Our aim was to tune the pressure until the volume per atom of CoRuSi4 (R-3m) came within 0.03 Å³ of 13.83 Å³. All runs were done in UPET with PET-OMat-S. The calculations could be done at 0, 2.5, 5 and 7.5 GPa only.

We started at 7.5 GPa and got 13.46 Å³. Our current value is too low. From physics we expect that pressure lowers the volume per atom. Following that, we chose 5 GPa, and it gave 13.64 Å³. Following a straight line through the two latest points, the target should be at roughly 2.4 GPa. At 2.5 GPa, the closest setting available, we get 13.83 Å³. That is within the tolerance, so the search stops here.